Which of the 12 crystals that contain oxygen reaches a maximum zone-centre phonon frequency without LO shift of 603.42 cm⁻¹, within 20.00 cm⁻¹, follows from calculations with PBEsol in GPAW 26.7.0, run for one candidate at a time. For each candidate, the mean nearest-neighbour distance is already known from earlier calculations:

| candidate | structure | mean nearest-neighbour distance (Å) |
|---|---|---|
| KTaO3 | cubic perovskite | 2.1608 |
| HfO | rock salt | 2.2650 |
| ZnO | rock salt | 2.1330 |
| TiSiN2O | Cc | 1.7165 |
| Sr2TiSnO6 | I4/m | 2.0927 |
| LaYAl2O6 | Imm2 | 1.9829 |
| Ca3SeO2 | P-3m1 | 2.5253 |
| Ca2NbAlO6 | Fm-3m | 2.0510 |
| MgAs2O6 | P-42_1m | 1.8025 |
| ZrHfSeO3 | Pmm2 | 2.1200 |
| CdGeH2O4 | Pm | 1.3996 |
| SiO2 | rutile | 1.7744 |

Earlier results for crystals that contain oxygen show that those with a larger mean nearest-neighbour distance mostly have a lower maximum zone-centre phonon frequency without LO shift. This guides the choice of candidates.

The first candidate is LaYAl2O6. Its maximum zone-centre phonon frequency without LO shift is 750.63 cm⁻¹. Since the value lies above the target, the search picks Ca2NbAlO6, whose mean nearest-neighbour distance of 2.0510 Å is larger. It gives 890.38 cm⁻¹. Against the rule of thumb, Ca2NbAlO6 lands further from the target. The mean nearest-neighbour distance is not all that counts. Since the value lies above the target, the search picks HfO, whose mean nearest-neighbour distance of 2.2650 Å is larger. It gives 374.30 cm⁻¹. The last two results, joined by a straight line, point to a mean nearest-neighbour distance of about 2.1700 Å. KTaO3 (2.1608 Å) lies nearest and gives 531.99 cm⁻¹. A straight line through the last two results reaches the target at a mean nearest-neighbour distance near 2.1136 Å. Nearest among those left is ZrHfSeO3 (2.1200 Å), with a result of 602.29 cm⁻¹. This crystal meets the target of 603.42 cm⁻¹, so no further candidate follows.